## How the biaxial strain in the (0001) plane sets the density of TiCu (WC type)

We want to find the biaxial strain in the (0001) plane at which the density of TiCu (WC type) reaches 6.85 g/cm³, within 0.01 g/cm³. To answer this, we run PBEsol calculations in GPAW. Only the following settings can be computed: -2.4, -1.6, -0.8 and 0 %.

At 0 %, the first calculation yields 6.69 g/cm³. We know that stretching a crystal usually lowers its density. With the current value too low, this points to -0.8 % as the next setting, and the run there gives 6.77 g/cm³. By a linear estimate through the last two runs, the target lies near -1.60 %. The run at -1.6 %, the nearest available setting, gives 6.85 g/cm³. Since this falls within the tolerance, the search ends after three runs.